Question: at which pressure does TiAl (P4/mmm) reach a mean nearest-neighbour distance of 2.7718 Å, to within 0.0040 Å? The answer comes from PBE calculations run in Quantum ESPRESSO. Keep in mind that results exist only at 0, 3, 6 and 9 GPa.

The search begins at 0 GPa, with a result of 2.8243 Å. So far the result is too high. We know that pressure usually brings the atoms closer together, so the search moves to 3 GPa. That run gives 2.8009 Å. The last two points, joined by a straight line, hit the target at about 6.7 GPa. At 6 GPa, the nearest setting on offer, the result is 2.7797 Å. Still short of the target, though moving the right way. Going on to 9 GPa gives 2.7602 Å. The search ends without a match. The target of 2.7718 Å falls between the results for 6 GPa and 9 GPa, two neighbouring settings, and neither comes close enough. The nearest is 6 GPa at 2.7797 Å, and a linear estimate puts the target at about 7.2 GPa.